Results of the mean nearest-neighbour distance search over crystals of space group Immm

The question was which of 10 crystals of space group Immm has a mean nearest-neighbour distance of 2.2618 Å, within 0.0400 Å. I calculated the mean nearest-neighbour distance one candidate at a time with PBE in CP2K 2026.2.

Each candidate's mean atomic mass was known in advance:

| candidate | mean atomic mass (u) |
|---|---|
| CuAgBi2 | 147 |
| CoNi2Si6 | 38 |
| TiSi3O8 | 22 |
| Ta3NiC4 | 81 |
| CoPt2Si6 | 69 |
| CoPd2Si6 | 49 |
| Sc3In2N5 | 43 |
| Si2SnCO8 | 26 |
| HfTa2C3 | 96 |
| SnBi2SeS2 | 113 |

For crystals of space group Immm, previous results suggest that the mean atomic mass and the mean nearest-neighbour distance mostly rise together. Candidates with a higher mean atomic mass should therefore have a larger mean nearest-neighbour distance, and I chose on that basis.

Si2SnCO8 came first and gave 1.6975 Å.

That is too low, so the next candidate needed a higher mean atomic mass: HfTa2C3, with 96 u. It gave 2.2409 Å.

This one fits, and the search ended after two runs.